We want to find the pressure at which WMoSe2S2 (R3m) has a volume per atom of 17.30 Å³, allowing a tolerance of 0.04 Å³. The calculations use GFN1-xTB in tblite. Only the settings 0, 1, 2 and 3 GPa were available for the runs.

The first run, at 0 GPa, gives 18.18 Å³.

Because pressure lowers the volume per atom, a result that is too high tells us which side of the range to try next. We therefore choose 2 GPa and obtain 17.56 Å³.

From a straight line through the latest two values, the target falls at roughly 2.8 GPa. Running the nearest setting, 3 GPa, gives 17.31 Å³.

This lies within the tolerance, which completes the search.